The question here is at which share of K replaced by Cs the volume per atom of KBr (rock salt) reaches 39.3 Å³, within 0.6 Å³. I answered it with PBEsol calculations in VASP. I should say that runs are possible at 0, 25, 50, 75 and 100 % and at nothing in between.

The first run was at 50 %, with a result of 42.0 Å³. This is above the target, but a single run doesn't show which way to move. A second run at 75 % gave 44.5 Å³. The linear estimate from the two latest runs is about 23 %. At 25 %, the nearest setting available, the result was 38.9 Å³. That meets the target within the tolerance, so there was no need to go further. In all, the search used three runs.